**Matching a target lattice parameter b in ZnCd3S4 (Amm2) through the share of Cd replaced by Hg**

The question is at which share of Cd replaced by Hg the lattice parameter b of ZnCd3S4 (Amm2) reaches 8.141 Å, within 0.003 Å. I answered it with calculations using PBEsol in VASP. As for the grid, it covers 0, 33.3, 66.7 and 100 % and nothing in between, since no other settings could be run.

At 33.3 %, the first calculation comes out at 8.110 Å.
Since the value is too low and a single point gives no direction, I tried 0 % next, which gives 8.087 Å.
Linearly, the last two runs point to about 78 %. I used 66.7 %, the nearest setting, and got 8.130 Å.
Right direction, not far enough. Going further to 100 % gives 8.143 Å.
Close enough: the result is within tolerance, and four runs were needed in total.

Below is each run mentioned above, listed in the order it was made.

| share replaced (%) | b (Å) |
|---|---|
| 33.3 | 8.110 |
| 0 | 8.087 |
| 66.7 | 8.130 |
| 100 | 8.143 |